Question: which of 10 single layers reaches an electron affinity of 5.6 eV, to within 0.1 eV? Candidates are run one after another with WC in GPAW 26.7.0. All geometries were relaxed with r2SCAN first, and the values here were calculated on those. Earlier calculations give the band gap of each candidate, listed below.

| candidate | band gap (eV) |
|---|---|
| Cd2PbBr6 | 3.2 |
| HfSn3Se2S6 | 0.5 |
| ZrHfO4 | 4.3 |
| Hf2SeS3 | 1.0 |
| SiAs | 1.8 |
| AlTe | 1.9 |
| GeAs | 1.6 |
| ZrSn2Se6 | 0.3 |
| Al2TeSe | 1.8 |
| Sn2SeS3 | 1.0 |

Among single layers, a larger band gap has mostly gone with a smaller electron affinity in earlier results, and the search uses that as a guide.

The first candidate is Al2TeSe, with an electron affinity of 3.5 eV. That is too low, so next comes a crystal with a smaller band gap: ZrSn2Se6, at 0.3 eV. It gives 5.6 eV. That matches the target of 5.6 eV, so the search ends here.